Calculations with LDA in GPAW serve to find the strain along [100] under uniaxial stress that brings the volume per atom of MgZnO2 (P4/mmm) to 9.16 Å³, to within 0.01 Å³. Calculations are available only at -1, 0, +1 and +2 %, so the answer must be chosen from these settings.

At +2 %, the starting point, the result is 9.26 Å³.

Because stretching a crystal usually gives it more volume, a value that is too high calls for a move to 0 %. That setting gives 9.16 Å³.

This agrees with the target of 9.16 Å³ within the tolerance, so the search ends after two runs.